8 crystals that contain antimony are candidates. Goal: effective hole mass 0.200 mₑ within 0.040 mₑ. The effective hole mass of each is computed in turn with r2SCAN in the unnamed code. All crystal structures come from a prior relaxation with PBEsol.

The table below lists the minimum direct gap of every candidate, taken from earlier calculations.

| candidate | minimum direct gap (eV) |
|---|---|
| Sb4SeS5 (P2_1/m) | 1.39 |
| Al2In4Sb3P3 (Cm) | 0.53 |
| Al5In3Sb8 (Cm) | 1.22 |
| AlIn2SbP2 (Imm2) | 0.76 |
| TaSbO4 (I-4m2) | 2.24 |
| Al5In2Sb4AsP2 (Cm) | 1.00 |
| Li2NbSbO6 (R-3) | 3.87 |
| AlGa4SbAs4 (Cm) | 0.84 |

The choice relies on earlier results for crystals that contain antimony: where the minimum direct gap is larger, the effective hole mass is mostly larger.

Al2In4Sb3P3 is calculated first: 0.153 mₑ.

That is too low. Next comes a crystal with a larger minimum direct gap: AlIn2SbP2, at 0.76 eV. It gives 0.176 mₑ.

This is the crystal that was sought. The search ends.